**Finding the share of H replaced by I that gives LiH (rock salt) the wanted longitudinal speed of sound**

Here we search for the share of H replaced by I at which the longitudinal speed of sound of LiH (rock salt) equals 3.31 km/s to within 0.10 km/s, using LDA in Quantum ESPRESSO 7.5. We can only run the calculation at 0, 25, 75 and 100 %.

The first run, at 0 %, gives 10.95 km/s.

A first run at the outermost setting gave a value that was too high. The only way to go from there is toward the other end, so we tried 25 % next and got 5.05 km/s.

The last step went the right way but not far enough, so we go further, to 75 %. That gives 3.58 km/s.

The direction was right, the distance too short. A run further along at 100 % gives 3.28 km/s.

That is within the tolerance, so the search stops here.

If we interpolate between the runs, the value of exactly 3.31 km/s lies at about 97.5 %.